In this exercise, the maximum zone-centre phonon frequency without LO shift of 13 crystals that contain carbon is calculated candidate by candidate with r2SCAN+D3(BJ) in the unnamed plane-wave code, until one is found at 2364.41 cm⁻¹ within 90.00 cm⁻¹. The mean atomic mass of each candidate is already known and is listed below.

| candidate | mean atomic mass (u) |
|---|---|
| CuCNO (P6_3mc) | 26.39 |
| C4S3Br4 (P-1) | 42.17 |
| CuBC4N4 (P-43m) | 17.84 |
| CdH6C2 (P2_1/c) | 15.83 |
| H10C14SNO (P2_1/c) | 8.90 |
| H2SeC4N (P2_1/c) | 17.88 |
| C8NCl4 (P-1) | 19.38 |
| TeH3C4 (P2_1/c) | 22.33 |
| H6C14SN2OF2 (P-1) | 11.09 |
| HC2 (P2_1/c) | 8.34 |
| GeSiC2 (P-6m2) | 31.18 |
| Te2C (Pbcn) | 89.07 |
| MoSiC2 (P6_3mc) | 37.01 |

For crystals that contain carbon, earlier results indicate that the maximum zone-centre phonon frequency without LO shift is mostly lower where the mean atomic mass is higher. The choice of candidate is guided accordingly.

The search starts at H2SeC4N, whose calculated maximum zone-centre phonon frequency without LO shift is 3215.41 cm⁻¹. Too high a value calls for a higher mean atomic mass. The next candidate is MoSiC2, at 37.01 u, and it yields 786.72 cm⁻¹. Assuming a straight-line relation between the last two results, we arrive at a mean atomic mass of about 24.58 u. Taking CuCNO, at 26.39 u the nearest remaining, we find 2417.68 cm⁻¹. The result matches the target of 2364.41 cm⁻¹ within the tolerance, so this is the crystal we were looking for.